Sought is a crystal among 10 crystals of space group P-43m whose volume per atom is 24.7 Å³ (within 0.3 Å³). Candidates are calculated one after the other with CHGNet 0.3.0, using the chgnet package. Already available for all candidates is the mean atomic mass, as listed below.

| candidate | mean atomic mass (u) |
|---|---|
| GaIn3P4 | 67.3 |
| MnInF4 | 41.0 |
| ZnHg3S4 | 99.4 |
| Ge3Sn4C | 88.1 |
| Si3Ge4Sn | 61.7 |
| Ga4As3P | 66.8 |
| Hf3GeO8 | 61.3 |
| AlIn3P4 | 61.9 |
| Si3Ge5 | 55.9 |
| In4AsN3 | 72.0 |

The candidates were chosen with the help of a trend seen in earlier results for crystals of space group P-43m: where the mean atomic mass is higher, the volume per atom is mostly larger as well.

1. A first calculation for MnInF4 yields 18.9 Å³.
2. With the result below the target, AlIn3P4 is calculated next, as its mean atomic mass of 61.9 u is higher. This yields 24.5 Å³.

With 24.5 Å³, AlIn3P4 lies within the tolerance, and the search ends after two runs.